The aim is to find the share of Sr replaced by Pb at which the mean nearest-neighbour distance of Sr2CuO3 (Immm) reaches 2.1366 Å, within 0.0010 Å. Calculations with PBEsol in the unnamed plane-wave code are used. Calculations are available only at 0, 25, 50, 75 and 100 %.

A first run at 50 % gives 2.1301 Å. The result falls short of the target, but one run cannot show the direction. A second run, at 100 %, yields 2.1442 Å. Fitting a straight line to the last two runs puts the target near 73 %. At 75 %, the nearest available setting, the result is 2.1370 Å. This lies within the tolerance, and the search is complete.

All runs described above, in the order performed:

| share replaced (%) | mean nearest-neighbour distance (Å) |
|---|---|
| 50 | 2.1301 |
| 100 | 2.1442 |
| 75 | 2.1370 |